### Finding a target band gap among crystals of space group Pmn2_1 that contain sulfur

Among 9 crystals of space group Pmn2_1 that contain sulfur, I searched for the one whose band gap is 0.68 eV, with a tolerance of 0.06 eV. I calculated the band gap for each candidate in turn using PBE+D3(BJ) in GPAW 26.7.0. From earlier calculations, I already knew the formation energy of each candidate. These values are listed here:

| candidate | formation energy (eV/atom) |
|---|---|
| BiSbS2Br2 | -0.69 |
| W2TeS3 | -0.72 |
| VMoTeS3 | -0.81 |
| Sb4Se3S3 | -0.32 |
| TaIrS4 | -0.90 |
| WMoSe3S | -0.70 |
| VReTeS3 | -0.73 |
| WMoS4 | -0.81 |
| Sb2SeSI2 | -0.52 |

Earlier results for crystals of space group Pmn2_1 that contain sulfur show that those with a higher formation energy mostly have a larger band gap. I used this to guide my choice.

The first candidate I calculated was VReTeS3, and its band gap came out as 0.26 eV.

The value was too low. I therefore picked BiSbS2Br2, with a higher formation energy of -0.69 eV/atom, and got 1.70 eV.

A linear estimate from the last two results pointed to a formation energy of about -0.72 eV/atom. I picked W2TeS3, with -0.72 eV/atom, as the closest remaining crystal and obtained 0.69 eV.

So this is the crystal I was searching for, and I stopped at this point.